The aim is to find the strain along [1-100] under uniaxial stress at which TaCo6Ge6 (P6/mmm) has a transverse strain of 0.5 %, to within 0.1 %. Each trial setting is calculated with PBE using VASP 6.6.1. Runs are available at -2, -1, +1 and +2 % and at no other settings.

The search opens with a run at +1 %, which gives −0.2 %.
The value obtained so far is too low. Since a crystal that is stretched in one direction usually shrinks across it, the next run uses −1 %, which gives 0.2 %.
From the last two results, a linear estimate places the target at roughly −2.5 %. The run at −2 %, the nearest available setting, yields 0.5 %.
The result is close enough to the target of 0.5 %, and no further runs are needed.